Search for the pressure that brings the mean nearest-neighbour distance of Si2SnC (Pmm2) to 2.074 Å, within 0.003 Å. The values are calculated with PET-OMAD-S in UPET. The set of possible settings is fixed. It consists of 0, 3, 6, 9 and 12 GPa.

Start at 0 GPa. Result: 2.113 Å.

Because pressure usually brings the atoms closer together and the current value is too high, the next setting to try is 3 GPa. This yields 2.092 Å.

From the last two runs, a straight line puts the target at about 5.6 GPa. At 6 GPa the value is 2.075 Å.

The tolerance is met. The search stops here.